A target formation energy among crystals that contain tantalum

The question here is which of 10 crystals that contain tantalum has a formation energy of 0.63 eV/atom, within 0.10 eV/atom. The formation energy is calculated for one candidate at a time with PBE in Quantum ESPRESSO 7.5.

Already known for every candidate, the mean atomic mass is given in the following table.

| candidate | mean atomic mass (u) |
|---|---|
| TiTa2NbO8 (Pmmm) | 52.56 |
| HfTa6SiC4 (P-6m2) | 111.69 |
| LiTaNbAgO6 (R3) | 48.47 |
| TaRuN2 (P3m1) | 77.51 |
| TaCrP2 (Imm2) | 73.72 |
| Ta2VC3 (Immm) | 74.81 |
| TaAg3 (Cu3Au type) | 126.14 |
| TaNb4P5 (P-6m2) | 70.74 |
| TaAg4W3 (Im-3m) | 145.49 |
| TaV2 (cubic Laves) | 94.28 |

In earlier results for crystals that contain tantalum, crystals whose mean atomic mass is higher mostly have a formation energy that is higher, which serves as a guide for the selection. Starting the search, TiTa2NbO8 is calculated first and gives -2.68 eV/atom. This is too low, so the next candidate should have a higher mean atomic mass. The choice is TaAg4W3, whose mean atomic mass is 145.49 u, and it gives 1.04 eV/atom. Following a straight line through the previous two results, the target should lie at a mean atomic mass near 135.25 u. Of the crystals not yet calculated, TaAg3 (126.14 u) is closest, giving 0.64 eV/atom. With this value the crystal meets the requirement, and no further candidates need to be calculated.